This entry records the search for the biaxial strain in the (001) plane at which the strain normal to the plane of TiN (rock salt) reaches 0.606 %, within 0.060 %. Each run is an MEAM calculation performed in LAMMPS 22 Jul 2025. Calculations are available only at the following settings: -2, -1, +1 and +2 %.

The first run, at +2 %, gives −0.588 %. So far the result is too low. It is known that a crystal that is stretched in a plane usually gets thinner across it. The search therefore moves to +1 %, which yields −0.298 %.

From the last two runs, a linear estimate puts the target at about −2.1 %. Of the settings available, −2 % lies closest, and there the result is 0.620 %. This lies within the tolerance around the target of 0.606 %, and the search ends after three runs.